Among 12 crystals of space group Amm2, a crystal with a formation energy of -1.80 eV/atom ± 0.09 eV/atom is sought. Candidates are calculated one by one with r2SCAN in VASP.

The candidates and their mean nearest-neighbour distance, taken from earlier calculations:

```
candidate     mean nearest-neighbour distance (Å)
AlGa3BiAs3                                  2.491
Al2InBSb2As2                                2.402
ZnSiO3                                      1.699
ZnGeO3                                      1.801
NiPdGe                                      2.392
GaAl3As4                                    2.456
Y2Mg3Zn5                                    2.669
ZrV2W3Si3                                   2.515
HfTiPb2O6                                   2.038
ZnSnO3                                      1.968
ZrSnPb2O6                                   2.105
MgSiSb2O8                                   1.832
```

The selection uses a trend seen in earlier results for crystals of space group Amm2: a larger mean nearest-neighbour distance mostly comes with a higher formation energy.

ZnSiO3 is taken first. Result: -2.41 eV/atom.

The result is too low. ZnSnO3, with a larger mean nearest-neighbour distance of 1.968 Å, follows and gives -1.48 eV/atom.

From the last two results, a linear estimate places the target at a mean nearest-neighbour distance of about 1.875 Å. The candidate nearest to this is MgSiSb2O8, with a mean nearest-neighbour distance of 1.832 Å. It gives -1.77 eV/atom.

This is within the tolerance of the target, so this crystal is the one sought.